## Determination of the biaxial strain in the (0001) plane at which SnBi4Te7 (P-3m1) attains a prescribed strain normal to the plane

This problem asks for the biaxial strain in the (0001) plane that brings the strain normal to the plane of SnBi4Te7 (P-3m1) to 1.20 %, within 0.20 %. Each run is a rev-vdW-DF2 calculation in VASP 6.6.1. The settings for which runs can be made are limited to -1.5, -0.75, +0.75 and +1.5 %. Values between or beyond these cannot be calculated.

At +1.5 %, the first calculation yields -1.70 %. It is known that a crystal that is stretched in a plane usually gets thinner across it. As the value so far is too low, the next setting lies on the side this indicates, and the run at +0.75 % gives -0.87 %. The last step went in the right direction but not far enough, so the next run is made further on, at -0.75 %. It gives 0.82 %. The change was in the right direction but too small. Moving further, to -1.5 %, gives 1.70 %. No available setting meets the target of 1.20 %. The neighbouring settings -1.5 % and -0.75 % bracket it, yet both results fall outside the tolerance. The nearest is -0.75 %, at 0.82 %, and linear interpolation between the two places the target at about -1.07 %.